**Selecting among selenium-doped crystals a crystal with a chosen change in volume per atom**

We wish to identify which of 10 selenium-doped crystals comes within 0.2 % of a change in volume per atom of 2.5 %. Each candidate is calculated separately in the unnamed plane-wave code with r2SCAN.

We start from earlier calculations, which provide the distance to the site's neighbours of each candidate. The following table summarizes them.

```
candidate   crystal structure                      defect  mean distance to neighbours (Å)
Ga4SnSb2Te              I-42m  Se-doped, cell of 32 atoms                           2.6220
SiO2                    I-42d  Se-doped, cell of 24 atoms                           2.2354
ZnO                  wurtzite  Se-doped, cell of 36 atoms                           2.2532
ZrN                 rock salt  Se-doped, cell of 54 atoms                           2.5486
ZnSnP2                  I-42d  Se-doped, cell of 40 atoms                           2.5563
Rb3Cr2Cl9            P6_3/mmc  Se-doped, cell of 28 atoms                           2.4525
Zr5Te4                   I4/m  Se-doped, cell of 27 atoms                           2.8251
Ag2GeS3                Cmc2_1  Se-doped, cell of 48 atoms                           2.3023
In2AsP                 Pmn2_1  Se-doped, cell of 32 atoms                           2.7438
Sc2GaInN4                P3m1  Se-doped, cell of 32 atoms                           2.5541
```

Within selenium-doped crystals, earlier results show that the change in volume per atom is mostly smaller when the distance to the site's neighbours is larger. This observation guides the choice that follows.

We begin with Se-doped Ga4SnSb2Te. Its change in volume per atom comes out as -1.3 %. Because this is too low, the next run is for Se-doped ZnO, a crystal with a smaller distance to the site's neighbours (2.2532 Å). It yields 2.5 %. This is the crystal we were looking for, and the search ends here after two runs.